**Lattice parameter c of Ca2GeSnF8 (P4mm) as a function of pressure**

This section finds the pressure giving Ca2GeSnF8 (P4mm) a lattice parameter c of 9.1998 Å, within 0.0200 Å, using r2SCAN+rVV10 calculations in VASP 6.6.1. No runs are provided outside the set 0, 1, 2, 3 and 4 GPa.

At 2 GPa, the first calculation yields 9.3991 Å. The current value is too high. Since pressure usually shortens the lattice parameters, the next setting is 3 GPa, which gives 9.2949 Å. Fitting a straight line to the last two results puts the target near 3.9 GPa. The run at 4 GPa, the closest available setting, gives 9.2131 Å. The result matches 9.1998 Å within the tolerance. The search ends after three runs.

The following table lists every run described above, in order of execution.

```
pressure (GPa),c (Å)
2,9.3991
3,9.2949
4,9.2131
```